Finding the pressure that gives IrMoO4 (Cmmm) its wanted density

The task: find the pressure that gives IrMoO4 (Cmmm) a density of 8.900 g/cm³, within 0.030 g/cm³. We use PET-OMat-S in UPET. Only the settings 0, 5, 10, 15 and 20 GPa are available for a run, and the search stays within them.

At 20 GPa, the first calculation yields 9.219 g/cm³. The current result is too high. Since pressure raises the density, the next run moves to 15 GPa, which gives 9.064 g/cm³. A straight line through the last two runs reaches the target at about 9.7 GPa. The nearest available setting is 10 GPa, and it gives 8.900 g/cm³. The result falls within the tolerance, which completes the search.